Selection among crystals of three elements by minimum direct gap

The task is to find, among 9 crystals of three elements, one with a minimum direct gap within 0.040 eV of 1.007 eV. Each candidate requires a separate PBEsol+D3(BJ) calculation in Quantum ESPRESSO 7.5. Before the calculations reported here, each structure was relaxed using r2SCAN+D3(BJ). Values of mean atomic mass, already known for all candidates, are as follows.

| candidate | structure | mean atomic mass (u) |
|---|---|---|
| MgCd2Cl6 | P-31m | 51.3 |
| Ga4Se3S | Cm | 68.5 |
| Sn2SeS3 | Cm | 68.8 |
| Sb2Te2Se | R3m | 115.5 |
| GaInSe2 | R3m | 85.6 |
| SbTeI | P2_1/c | 125.4 |
| AuTeI | P2_1/c | 150.5 |
| Sb2TeSe2 | R-3m | 105.8 |
| SiSeS | P3m1 | 46.4 |

For crystals of three elements, earlier results indicate that the minimum direct gap is mostly smaller where the mean atomic mass is higher. The search uses this as a guide. The first run, on Sb2TeSe2, yields 0.313 eV. The result falls short of the target. The next candidate has a lower mean atomic mass: GaInSe2 (85.6 u), giving 0.380 eV. Since the value lies below the target, Ga4Se3S is chosen for its lower mean atomic mass of 68.5 u. It yields 1.021 eV. This is the crystal sought. The search is complete after three runs.